## Tuning the transverse speed of sound of Si (diamond) through the share of Si replaced by Ge

The question here is which share of Si replaced by Ge brings the transverse speed of sound of Si (diamond) to 3.29 km/s within 0.04 km/s. It is answered with Tersoff calculations in LAMMPS. At settings other than 0, 12.5, 50, 87.5 and 100 %, no runs could be done.

A first run at 87.5 % results in 3.40 km/s. Because the value is too high and one run gives no direction, a second calculation is done at 100 %. The result is 3.30 km/s. The difference from the target is within the tolerance, and the search was complete after two runs.